Using GPAW with PBEsol, we calculate the minimum optical phonon frequency of 10 crystals of three elements one at a time, until one reaches 126.2 cm⁻¹ within 5.0 cm⁻¹. The table below summarizes the bulk modulus of each candidate, taken from earlier calculations.

| candidate | bulk modulus (GPa) |
|---|---|
| Cs2NaF3 (P-3m1) | 28.09 |
| Cu3AgO2 (R-3m) | 89.38 |
| NaGaSe2 (I4/mcm) | 31.47 |
| SrCaH4 (Pmc2_1) | 45.46 |
| MgGeN2 (R-3m) | 203.36 |
| TaSi3Ge4 (P-43m) | 77.79 |
| K4SnS4 (P-43m) | 19.41 |
| Pb4SeS3 (Pm-3m) | 57.03 |
| Al2NiRu (P4/mmm) | 191.67 |
| Cs3I2Br (C2/m) | 13.57 |

Earlier results for crystals of three elements show that those with a higher bulk modulus mostly have a higher minimum optical phonon frequency. We use this to guide the choice of candidates.

The calculation for Cs2NaF3 comes first and gives 44.5 cm⁻¹. The result is below the target. We therefore choose a candidate with a higher bulk modulus, namely TaSi3Ge4 at 77.79 GPa, and obtain 54.1 cm⁻¹. Since the value is too low, the next candidate should have a higher bulk modulus. We take Al2NiRu, with 191.67 GPa, which gives 167.1 cm⁻¹. We are above the target, and a crystal with a lower bulk modulus comes next: Cu3AgO2, at 89.38 GPa. Its result is 79.8 cm⁻¹. At this point the search has found no crystal that fits. The wanted bulk modulus should lie between 89.38 GPa and 191.67 GPa, as the results and the guiding rule indicate, and no candidate left to try lies in that range. Across four runs, the closest value was 167.1 cm⁻¹, for Al2NiRu.